The share of Cd replaced by Zn giving Cd3Se2S (R3) a formation energy of -0.7893 eV/atom (within 0.0060 eV/atom) is sought. Each run uses r2SCAN in GPAW. Runs are available only at 0, 16.7, 66.7, 83.3 and 100 %.

Initial setting 66.7 %, result -0.8439 eV/atom. Low by more than the tolerance. Second point at 83.3 %: -0.8578 eV/atom. From a linear fit to the last two runs, target near 1 %. Closest setting 0 % gives -0.7734 eV/atom. A line through the last two results gives about 16 %. Nearest setting is 16.7 %, result -0.7916 eV/atom. That meets the tolerance. No further runs needed.